### Selecting from crystals of three elements by volume per atom

Using PBE in the unnamed code, we calculate the volume per atom of 16 crystals of three elements one at a time until we find one that reaches 25.89 Å³ within 1.00 Å³. For each candidate the mean atomic mass is already known, as the following table shows.

| candidate | structure | mean atomic mass (u) |
|---|---|---|
| Bi3Te2S | P-62m | 152.37 |
| Si2Bi2Se | Cmc2_1 | 110.62 |
| Cd4Te3O | I-42m | 106.05 |
| Si3GeO8 | P-4m2 | 23.74 |
| Zn2SnN2 | P-6m2 | 55.50 |
| Sn4SeS3 | I4/mmm | 81.25 |
| LiTa4O | P4/mmm | 124.46 |
| HfTiH6 | R-3m | 29.05 |
| Ga3InAs2 | P4/mmm | 78.97 |
| ZrHf2Ge3 | P6/mmm | 111.02 |
| Mg2CdSe3 | P-3m1 | 66.32 |
| Al2BAs3 | I-4m2 | 48.26 |
| SrGeO3 | cubic perovskite | 41.65 |
| ZnBe2O3 | I4/mmm | 21.90 |
| Ca2SiN2 | P4/mmm | 27.25 |
| MgCd5S6 | P-4m2 | 64.89 |

Since earlier results for crystals of three elements mostly pair a higher mean atomic mass with a larger volume per atom, we can use the mean atomic mass to steer the search among these candidates.

For the first candidate, ZnBe2O3, the volume per atom comes to 8.12 Å³. To raise the result, a candidate with a higher mean atomic mass is selected: Cd4Te3O (106.05 u), giving 30.04 Å³. The straight line through the two most recent results reaches the target at a mean atomic mass of about 90.12 u. Choosing the nearest remaining crystal, Sn4SeS3 with 81.25 u, we find 25.76 Å³. That falls within the tolerance, so the search ends here with this crystal after three runs.